**Which of the crystals of space group P6_3/mmc that contain lead has the mean nearest-neighbour distance we are after**

Among 9 crystals of space group P6_3/mmc that contain lead, I looked for one with a mean nearest-neighbour distance of 2.7864 Å, within 0.0200 Å, calculating one at a time with PBEsol in GPAW. The mean atomic mass was already known for every candidate, as listed below.

| candidate | mean atomic mass (u) |
|---|---|
| Pb2Bi | 207.79 |
| Tl3Pb | 205.08 |
| Li2SiPb | 62.29 |
| NaSiPb | 86.09 |
| Ti2PbC | 78.74 |
| AgSiPb | 114.38 |
| CdSiPb | 115.90 |
| Na2SnPb | 92.97 |
| PbTe | 167.40 |

Earlier results for crystals of space group P6_3/mmc that contain lead show that those with a higher mean atomic mass mostly have a larger mean nearest-neighbour distance as well, so I used that to guide the choice. Starting with AgSiPb, I got a mean nearest-neighbour distance of 2.8899 Å. To bring the value down, I chose Na2SnPb, with a lower mean atomic mass of 92.97 u, and it gave 3.1486 Å. That moved away from the target. So for Na2SnPb the mean atomic mass alone doesn't decide it. To bring the value down, I chose Li2SiPb, with a lower mean atomic mass of 62.29 u, and it gave 2.7992 Å. Since this is within the tolerance, this crystal is the answer, found after three runs.